The question is which pressure gives Ba2TaBiO6 (R-3) a minimum direct gap of 2.332 eV, within a tolerance of 0.020 eV. Each step is a calculation with PBEsol, carried out in SIESTA 5.4.2. Because runs can only be performed at 0, 5, 10, 15 and 20 GPa, the question comes down to choosing among these settings.

Starting at 0 GPa, the calculation returns 2.552 eV. The search began at the edge of the range, where the result turned out too high. That narrowed the options to settings on one side only, and the following run, with 10 GPa, gives 2.367 eV. The direction was right and the distance too short. Going on to 15 GPa gives 2.270 eV. No available setting delivers the target of 2.332 eV within the tolerance. It lies between the results of the neighbouring settings 10 GPa and 15 GPa, of which 10 GPa is closer at 2.367 eV. Drawing a straight line between those two results suggests the target would be met at around 11.8 GPa.

Gathered in one place, the runs look like this, listed from first to last.

```
pressure (GPa)  minimum direct gap (eV)
0                                 2.552
10                                2.367
15                                2.270
```